The mean nearest-neighbour distance of YSc4Al2N7 (Cm) depends on the strain along [001] under uniaxial stress. Target: 2.0918 Å, tolerance 0.0020 Å. Each run is a PBEsol calculation in VASP. Runs are possible at -3, -2, -1 and 0 % only.

We begin at 0 % and get 2.1193 Å.

The last result was too high. The next step follows because stretching a crystal usually moves its atoms apart. It is −2 %, which gives 2.0917 Å. This falls within the tolerance, and the search is done.